For In8Sb3As5 (Pm), we look for the biaxial strain in the (100) plane that brings the mean nearest-neighbour distance to 2.70 Å, allowing a tolerance of 0.01 Å. Each run is a PET-OMat-S calculation in UPET. Calculations can be run only at the settings -1.5, 0, +1.5 and +3 %.

Our starting point is 0 %. There the result is 2.72 Å. The result is too high. Physics helps with the next choice here: stretching a crystal usually moves its atoms apart. Following this, we move to -1.5 %, which gives 2.70 Å. With this, the target of 2.70 Å is met within the tolerance, and we stop.